### A crystal with a chosen c-axis lattice thermal conductivity at 300 K from among crystals that contain aluminium

Which of 12 crystals that contain aluminium has a c-axis lattice thermal conductivity at 300 K of 69.4 W/(m K), within 5.0 W/(m K)? We calculate the c-axis lattice thermal conductivity at 300 K one candidate at a time with PET-MAD-S 1.6 in UPET.

Each candidate's mean atomic mass is already available, as shown below.

| candidate | mean atomic mass (u) |
|---|---|
| AlN (wurtzite) | 20.49 |
| Al2GaAs3 (I-4m2) | 58.08 |
| Al2GaIn2As5 (R3m) | 72.79 |
| Al2InP3 (I-4m2) | 43.62 |
| Al2BAs3 (P3m1) | 48.26 |
| Sc3AlN4 (P-6m2) | 27.23 |
| Al3GaInP5 (R3m) | 42.04 |
| Al2GaInSb4 (P3m1) | 90.69 |
| AlB2N3 (I-4m2) | 15.10 |
| AlP (P4_2/mnm) | 28.98 |
| Al2GaInSb4 (P-4m2) | 90.69 |
| Al2BP3 (I-4m2) | 26.28 |

We are guided by a trend from earlier results for crystals that contain aluminium: a higher mean atomic mass mostly comes with a lower c-axis lattice thermal conductivity at 300 K.

The first candidate is AlN, with a c-axis lattice thermal conductivity at 300 K of 268.9 W/(m K).

To bring the value down, the search moves to a higher mean atomic mass and takes Al2GaInSb4 (P3m1) (90.69 u), which gives 9.5 W/(m K).

Fitting a straight line to the last two results gives a mean atomic mass near 74.48 u. Running Al2GaIn2As5, at 72.79 u, yields 11.2 W/(m K).

The result is below the target. Next is Al2BAs3, with a lower mean atomic mass of 48.26 u, giving 45.6 W/(m K).

By a linear estimate the target lies at a mean atomic mass of about 31.29 u. AlP (28.98 u) is the nearest candidate left and gives 72.8 W/(m K).

This crystal fits the search, and no further candidates need to be checked.